Among 11 crystals of space group P-6m2 that contain iron, we seek one whose bulk modulus is 117.7 GPa, within 3.0 GPa. Calculations with MACE-MPA-0 in MACE check the candidates one at a time.

Past calculations have worked out the formation energy for each of these crystals. The table below collects them.

| candidate | formation energy (eV/atom) |
|---|---|
| Fe3Ni3Sn2 | -0.0246 |
| MnFe2Pt | 0.0498 |
| VMnFe4 | 0.0034 |
| Fe4Sb2TeSe | 0.0322 |
| Fe2SiGe | -0.2313 |
| TaMnFe4 | -0.0875 |
| YFeNi3Cu | -0.2330 |
| Fe3Cu3Sn2 | 0.1014 |
| MnFe2Pd | 0.1104 |
| Y2Fe2Ni6CuPt | -0.2980 |
| CaMg9FeCo | 0.1122 |

Earlier results give a useful hint, at least for crystals of space group P-6m2 that contain iron. The formation energies and bulk moduli mostly move in opposite directions. So a candidate with a higher formation energy likely has a lower bulk modulus.

1. MnFe2Pt comes first. It gives 140.1 GPa.
2. That is too high. So the next crystal should have a higher formation energy. We pick CaMg9FeCo, with 0.1122 eV/atom. It gives 34.6 GPa.
3. That is too low. So the next crystal should have a lower formation energy. We pick Fe3Cu3Sn2, with 0.1014 eV/atom. It gives 107.7 GPa.

The search ends here without a match. Going by the results so far and the rule behind the search, the wanted crystal should have a formation energy between 0.0498 eV/atom and 0.1014 eV/atom. None of the untried candidates falls in that range. The closest result came from Fe3Cu3Sn2, at 107.7 GPa.